Finding a target transverse speed of sound among crystals that contain tin

Which of these 15 crystals that contain tin reaches a transverse speed of sound of 2.19 km/s, to within 0.08 km/s? Candidates were calculated one by one, PET-OMAD-S in UPET. Earlier calculations give the following mean nearest-neighbour distances for the candidates:

| candidate | structure | mean nearest-neighbour distance (Å) |
|---|---|---|
| Ag2PdSn | Pmmn | 2.79 |
| CdSnO3 | R-3 | 2.09 |
| MgSn2Pb3Te6 | C2/m | 3.09 |
| Ge11Sn3 | Cm | 2.49 |
| ZrPdSn | half-Heusler | 2.73 |
| Zn2GeSnP4 | I-4 | 2.37 |
| In2CdSnAs3P | Cc | 2.58 |
| SnPb2Te2S | P-3m1 | 3.05 |
| Ge9Sn | Cm | 2.47 |
| Si3Sn5 | P-43m | 2.64 |
| Zn4SiSn3As8 | C2 | 2.44 |
| SrSnO3 | cubic perovskite | 2.20 |
| SnO2 | I4_1/amd | 2.06 |
| Si8Ge2SnC | C2 | 2.21 |
| Ba2GeSn5 | Amm2 | 3.10 |

Previous results for crystals that contain tin say that a larger mean nearest-neighbour distance mostly means a lower transverse speed of sound, at least within this group. The search relies on that.

1. The first run, for Zn4SiSn3As8, gives 2.33 km/s.
2. Above target, so the next candidate has a larger mean nearest-neighbour distance: Ge11Sn3 at 2.49 Å. It gives 2.36 km/s.
3. The result for Ge11Sn3 moved away from the target, against the rule of thumb, so mean nearest-neighbour distance is not the only factor. Since the value is too high, a larger mean nearest-neighbour distance is needed. In2CdSnAs3P, with 2.58 Å, gives 2.14 km/s.

This crystal meets the target within the tolerance. Total: three runs.